## Pressure as a route to a target density in Fe2Ni5Ir (I4/mmm)

The pressure is varied until the density of Fe2Ni5Ir (I4/mmm) comes to 10.932 g/cm³, within 0.040 g/cm³. The runs use PBE in Quantum ESPRESSO. A run can be set up at 0, 4, 8 and 16 GPa, but not at any other setting.

The first setting is 0 GPa, and it gives 10.570 g/cm³. The current result is too low, and pressure raises the density. The search therefore continues with 4 GPa, which gives 10.765 g/cm³. Drawing a straight line through the last two results puts the target near 7.4 GPa. The next run is at 8 GPa, the nearest setting available, and gives 10.952 g/cm³. That meets the target within the tolerance, so the search finishes with three runs.